The aim is to find, among 12 crystals of four elements, one with a minimum direct gap of 5.9 eV (tolerance 0.2 eV). Each candidate is calculated in turn with GLLB-SC in GPAW 26.7.0. Before these calculations, all crystal structures were relaxed with r2SCAN.

The mean atomic mass of each candidate is already known:

\begin{tabular}{lr}
\hline
candidate & mean atomic mass (u) \\
\hline
HfTiPb2O6 (I4mm) & 73.7 \\
WMo2TeO12 (P4) & 43.5 \\
ZnCdSeS (P3m1) & 72.2 \\
Ba6SiGeO10 (I-42m) & 60.3 \\
Mg3Zn3Cd2S8 (Cmm2) & 46.9 \\
MgZn3SeS3 (P3m1) & 49.4 \\
ZrSnSe2S2 (P-4) & 72.0 \\
AlGa2In2As5 (Cm) & 77.1 \\
KAs4BrO6 (P6/mmm) & 42.9 \\
Mg4TiSnO8 (F-43m) & 28.0 \\
Mg6ZnCdO8 (P2/m) & 28.2 \\
BaSrHgP2 (Cmc2\_1) & 97.5 \\
\hline
\end{tabular}

The choice is guided by earlier results for crystals of four elements, where a higher mean atomic mass mostly came with a smaller minimum direct gap.

1. Starting with BaSrHgP2, the minimum direct gap comes out as 1.1 eV.
2. Below target, so the next candidate has a lower mean atomic mass: WMo2TeO12 at 43.5 u. It gives 2.2 eV.
3. Too low. Moving to a lower mean atomic mass, I ran Mg6ZnCdO8 (mean atomic mass 28.2 u) and got 5.1 eV.
4. The result is too low. Mg4TiSnO8, whose mean atomic mass is 28.0 u and so lower, gives 5.8 eV.

Mg4TiSnO8 meets the target with 5.8 eV, after four runs.